### Searching crystals that contain aluminium for a target mean nearest-neighbour distance

We calculate the mean nearest-neighbour distance of 9 crystals that contain aluminium one after another, with PBEsol in VASP 6.6.1, until one lands within 0.03 Å of 2.53 Å. For every candidate, the mean atomic mass is known in advance:

| candidate | mean atomic mass (u) |
|---|---|
| LaScAl4 (Pmma) | 48.6 |
| AlGaSb3As (Imm2) | 89.5 |
| Y2AlGa2N5 (Cm) | 41.4 |
| La2AlRuO6 (P4/mmm) | 50.2 |
| Al3NiRu2 (P-3m1) | 57.0 |
| Al3Ga5N8 (Cm) | 33.9 |
| Al3Co2Ag (P2/m) | 51.1 |
| AlP (Pa-3) | 29.0 |
| Al3CoNi (P3m1) | 39.7 |

In crystals that contain aluminium, a higher mean atomic mass usually comes with a larger mean nearest-neighbour distance, according to earlier results. The search relies on this.

For Al3Ga5N8, the first candidate, the calculation gives 1.91 Å. The result falls short of the target. We move to a higher mean atomic mass and pick Al3Co2Ag (51.1 u), which gives 2.45 Å. The result stays under the target. The next candidate, Al3NiRu2, has a higher mean atomic mass (57.0 u) and gives 2.52 Å. That is within the tolerance, so this crystal is the one sought. The search stops here.